## Share of As replaced by Sb needed for a target lattice parameter c in KMgAs (P4/nmm)

At which share of As replaced by Sb does the lattice parameter c of KMgAs (P4/nmm) reach 8.0744 Å, within 0.0200 Å? Calculations with PBEsol in VASP answer this. The data set covers 0, 25, 50, 75 and 100 % and no other settings.

First run: at 100 %, 8.2179 Å. The first result, from an end setting, was too high. Settings on one side are all that is left. We try 50 % next. The result is 8.0090 Å.

By a straight line through the last two points, the target lies at about 66 %. Nearest setting: 75 %. Result: 8.1184 Å. There is no setting within the tolerance. The target, 8.0744 Å, lies between the results for 50 % and 75 %. No other setting falls between these two. Of the two, 75 % is closer, with 8.1184 Å. A linear estimate for the target is about 65 %.